## Identification of a crystal with the required substitution energy among silicon-doped crystals

From 14 silicon-doped crystals, a crystal with a substitution energy of 2.3 eV, within 0.1 eV, is to be found. Candidates are calculated singly with r2SCAN in VASP 6.6.1.

Values of change in volume per atom already calculated for the candidates are collected in the following table.

```
candidate	crystal structure	defect	change in volume (%)
TiAl	WC type	Si-doped, cell of 36 atoms	-0.598
Hf3TiC4	Pm-3m	Si-doped, cell of 32 atoms	3.004
Al5B2As5P2	R3m	Si-doped, cell of 42 atoms	-0.601
Al2CuRu	P4/mmm	Si-doped, cell of 32 atoms	-0.429
Hf2Ge	I4/mcm	Si-doped, cell of 24 atoms	-0.409
Sc2GaInO6	R3	Si-doped, cell of 40 atoms	-0.163
Al2GaSb3	P3m1	Si-doped, cell of 24 atoms	-2.173
YAl2	cubic Laves	Si-doped, cell of 24 atoms	-1.056
YPtBi	half-Heusler	Si-doped, cell of 24 atoms	-1.711
GaPbBO4	Pnma	Si-doped, cell of 28 atoms	-5.391
TaBiSN2	P-6m2	Si-doped, cell of 30 atoms	-1.728
YScInN3	I4mm	Si-doped, cell of 30 atoms	6.366
LiZnPS4	I-4	Si-doped, cell of 35 atoms	0.551
AlB2	P6/mmm	Si-doped, cell of 24 atoms	0.776
```

In choosing among the candidates, use is made of the observation that, for silicon-doped crystals, a larger change in volume per atom mostly goes with a higher substitution energy.

First, Si-doped YPtBi is calculated. Its substitution energy is 0.5 eV. The result is too low. Si-doped AlB2, whose change in volume per atom is larger at 0.776 %, follows and gives 2.3 eV. With two runs made in total, this crystal is identified as the one sought.